Target: a minimum direct gap of 3.1 eV, within 0.1 eV. Candidates: 10 crystals that contain antimony. Method: r2SCAN+D4 in VASP, one candidate per run. All calculations use structures previously relaxed with PBE+D3(BJ).

The table lists the known mean atomic mass of each candidate.

| candidate | structure | mean atomic mass (u) |
|---|---|---|
| CuSbBr2F2 | Pmn2_1 | 64 |
| LiSbBr2F2 | Pmn2_1 | 54 |
| BiSb3Te6 | Pm | 134 |
| Sb4SeS5 | Cm | 73 |
| BiSb3Te3Se3 | R3m | 119 |
| BiSbTe2Se | P2_1/m | 133 |
| BiSbTe3 | P2_1/m | 143 |
| BiSbSe3 | Pnma | 114 |
| Bi2Sb2Te3Se3 | Cm | 128 |
| Bi3SbTe6 | Cm | 151 |

In earlier results for crystals that contain antimony, those with a higher mean atomic mass mostly have a smaller minimum direct gap. The choice of candidate follows this trend.

The first run, on CuSbBr2F2, yields 1.1 eV. Since the result lies below the target, LiSbBr2F2 comes next, with a lower mean atomic mass of 54 u. Its value is 3.2 eV. That matches the target of 3.1 eV, so this is the crystal sought. The search ends after two runs.